We want to find the biaxial strain in the (001) plane at which LiC (Immm) has a strain normal to the plane of 1.66 %, give or take 0.20 %. To find it, we run MACE-MPA-0 calculations in MACE. The available settings are limited to -2, -1, +1 and +2 %.

We start at −1 % and get 0.82 %. Our current value is too low, and a crystal that is stretched in a plane usually gets thinner across it. The search therefore moves to −2 %, which gives 1.61 %. That meets the target: at −2 % the value is 1.61 %, close enough to 1.66 %, after two runs in total.